Using PBE+D3(BJ) in GPAW 26.7.0, we calculate the band gap of 13 crystals that contain oxygen one by one until a value of 0.53 eV, within 0.10 eV, is found. The calculations start from structures previously relaxed with PBE.

The table below gives the known mean atomic mass for every candidate.

| candidate | structure | mean atomic mass (u) |
|---|---|---|
| HgBiO2 | P6_3/mmc | 110 |
| LiBiO3 | R-3 | 53 |
| SiGe3N4O2 | P1 | 33 |
| CdSnO3 | Pnma | 56 |
| AlAsO4 | P3_121 | 28 |
| AgNO3 | R-3c | 34 |
| LiAgI2O6 | P3 | 46 |
| ZnO | P4_2/mnm | 41 |
| SnSiO4 | Cmmm | 35 |
| MgGeO3 | I4/mcm | 29 |
| Mg2Zn3O5 | Imm2 | 32 |
| SnPbO3 | R32 | 75 |
| GaBi3O6 | R3 | 79 |

The choice of candidates follows a trend from earlier results for crystals that contain oxygen: a higher mean atomic mass mostly comes with a smaller band gap. AgNO3 is calculated first and gives a band gap of 1.70 eV. This is above the target, so a crystal with a higher mean atomic mass is next: CdSnO3, with 56 u. It gives 0.58 eV. With a result matching 0.53 eV, this crystal is the one sought, identified after two runs.